The task: find the biaxial strain in the (001) plane that gives NiIrSi2 (Pmn2_1) an in-plane stress of 8.98 GPa, within 1.00 GPa. We calculate with PBEsol in VASP 6.6.1. We restrict the search to the settings we can compute, which are -3, -1.5, +1.5 and +3 %.

Run one uses +1.5 % and yields 5.01 GPa. Our current result is too low. Because more stretching needs more tensile stress, we choose +3 % next. That run gives 9.39 GPa. The result is within the tolerance, so no further run is needed. We interpolate between the runs. Exactly 8.98 GPa comes at about +2.86 %.